Using PET-MAD-S 1.6+D3(BJ) in UPET 0.3.1, I searched for the biaxial strain in the (0001) plane at which GaInN2 (P3m1) has a mean nearest-neighbour distance of 1.9677 Å, with a tolerance of 0.0010 Å. Because the available runs cover just -3, -2, -1 and 0 %, the question can only be answered to the resolution of these settings.

A first run was made at 0 %, and the result is 1.9896 Å. It is known that stretching a crystal usually moves its atoms apart. As the result up to this point was too high, this pointed towards −1 %, which gave 1.9824 Å. The last two runs, joined by a straight line, point to about −3.0 %. At −3 %, the closest setting to that, the value is 1.9681 Å. The result is within the tolerance of the target, so the search finished after three runs.